Finding the biaxial strain in the (0001) plane that gives Na2LiSbO4 (P-6m2) a chosen volume per atom

This page records a search for the biaxial strain in the (0001) plane at which the volume per atom of Na2LiSbO4 (P-6m2) comes to 12.66 Å³, with a tolerance of 0.02 Å³. All runs use r2SCAN+D3(BJ) in VASP 6.6.1. We can run calculations at -1, -0.5, 0, +0.5 and +1 % and at no other settings.

We start at 0 %, which gives 12.50 Å³. As stretching a crystal usually gives it more volume, and the result so far is too low, +0.5 % is tried next. It yields 12.58 Å³. From a straight line through the last two runs, the target should lie near +1.00 %. A run at +1 %, the nearest setting on offer, gives 12.65 Å³. That is within the tolerance, and the search is complete.

Here is the full list of runs from this section, in the order they were run.

```
strain (%)  volume per atom (Å³)
0                          12.50
0.5                        12.58
1                          12.65
```